Transverse speed of sound across crystals that contain niobium

Target: a transverse speed of sound of 2.51 km/s, within 0.05 km/s. The candidates are 15 crystals that contain niobium. We run CHGNet 0.3.0 calculations in the chgnet package, one crystal after another. Each candidate comes with a known mean atomic mass, shown here.

```json
[
  {"candidate": "NbPbNO2", "structure": "P4/mmm", "mean atomic mass (u)": 69.2},
  {"candidate": "Ba2NbBiO6", "structure": "P4/mmm", "mean atomic mass (u)": 67.3},
  {"candidate": "Hf2TiNbO8", "structure": "P-42m", "mean atomic mass (u)": 52.1},
  {"candidate": "Mg2NbO3", "structure": "P-3m1", "mean atomic mass (u)": 31.6},
  {"candidate": "TaNb2VO8", "structure": "P-1", "mean atomic mass (u)": 45.5},
  {"candidate": "Sr2NbSnO6", "structure": "P4/mmm", "mean atomic mass (u)": 48.3},
  {"candidate": "ZrTi2NbO8", "structure": "C2/m", "mean atomic mass (u)": 34.0},
  {"candidate": "NbW2", "structure": "Fmmm", "mean atomic mass (u)": 153.5},
  {"candidate": "NbIn2SbO8", "structure": "P2", "mean atomic mass (u)": 47.7},
  {"candidate": "Li2NbVO6", "structure": "R3", "mean atomic mass (u)": 25.4},
  {"candidate": "TaNbV2O8", "structure": "P-1", "mean atomic mass (u)": 42.0},
  {"candidate": "NbGe2", "structure": "P6_222", "mean atomic mass (u)": 79.4},
  {"candidate": "NbCo3", "structure": "Cu3Au type", "mean atomic mass (u)": 67.4},
  {"candidate": "Ta2NbVO8", "structure": "Cmm2", "mean atomic mass (u)": 52.8},
  {"candidate": "NbGaSe2O2", "structure": "Cmmm", "mean atomic mass (u)": 58.8}
]
```

Among crystals that contain niobium, a higher mean atomic mass mostly goes with a lower transverse speed of sound. This comes from earlier results. It helps us pick the next candidate. For Sr2NbSnO6, the first candidate, we get 3.16 km/s. The result is above the target. The next candidate should have a higher mean atomic mass. We take NbGe2, whose mean atomic mass is 79.4 u, and get 2.08 km/s. Drawing a straight line through the last two results gives a mean atomic mass of about 67.0 u. We pick Ba2NbBiO6, whose mean atomic mass of 67.3 u is closest. It gives 2.31 km/s. A linear estimate from the last two points suggests a mean atomic mass near 56.8 u. The closest remaining crystal is NbGaSe2O2, at 58.8 u. The result is 2.07 km/s. Against expectation, NbGaSe2O2 lands further from the target. Other factors besides the mean atomic mass play a role. Since the value is too low, we look for a lower mean atomic mass. Hf2TiNbO8 has 52.1 u. It gives 2.49 km/s. This crystal meets the target of 2.51 km/s within the tolerance. We stop here, after five runs.